The aim is to find the pressure that gives MoC (WC type) a maximum zone-centre phonon frequency without LO shift of 607 cm⁻¹, to within 2 cm⁻¹. Runs with PBE in VASP 6.6.1 settle the question. Runs are available only at the following settings: 0, 3, 6, 9 and 12 GPa.

A first run at 0 GPa yields 591 cm⁻¹. The search started at one end of the range of settings. That first value was too low, so the search has to head the other way. Trying 3 GPa gives 600 cm⁻¹. A straight line through the last two runs reaches the target at about 5.3 GPa. The nearest available setting is 6 GPa, which gives 607 cm⁻¹. This result is close enough to the target of 607 cm⁻¹, and the search stops after three runs.